**Searching silicon-doped crystals for a wanted substitution energy**

Question for this entry: which of the 10 silicon-doped crystals reaches a substitution energy of 0.34 eV (within 0.07 eV)? Each candidate gets its own PET-OMAD-S calculation in UPET 0.3.1.

Listing the change in volume per atom of each candidate, taken from calculations done before:

```
candidate   crystal structure                                                             defect  change in volume (%)
LiGaAg2               Heusler                                         Si-doped, cell of 32 atoms                −0.534
In8As5N3                I-4m2                                         Si-doped, cell of 32 atoms                −0.350
AgAsPI                   Pmm2                                         Si-doped, cell of 32 atoms                −0.360
Al3GaAs2N2                R3m                                         Si-doped, cell of 32 atoms                 4.732
KAlTe2                 I4/mcm  Si-doped, −2% biaxial strain in the (001) plane, cell of 32 atoms                −0.427
AlGaIn2Sb4              P-4m2                                         Si-doped, cell of 32 atoms                −0.289
B2SbAs                  P-4m2                                         Si-doped, cell of 32 atoms                −2.148
ZrTiCN                    R3m                                         Si-doped, cell of 28 atoms                 3.945
ZrHfAl4C5                 R3m                                         Si-doped, cell of 33 atoms                 2.952
B4PN3                    Pmm2                                         Si-doped, cell of 32 atoms                −0.131
```

For silicon-doped crystals, earlier results suggest that when the change in volume per atom is larger, the substitution energy is mostly higher as well. That guides my next pick.

For Si-doped B2SbAs, the first candidate, the result is −0.61 eV.

Below target. Next candidate: Si-doped B4PN3, change in volume per atom −0.131 %, which is larger. It gives 1.52 eV.

The linear estimate from the last two results is a change in volume per atom of about −1.248 %. The closest remaining candidate is Si-doped LiGaAg2, at −0.534 %, which gives 0.34 eV.

This is within tolerance, so the search ends here after three runs.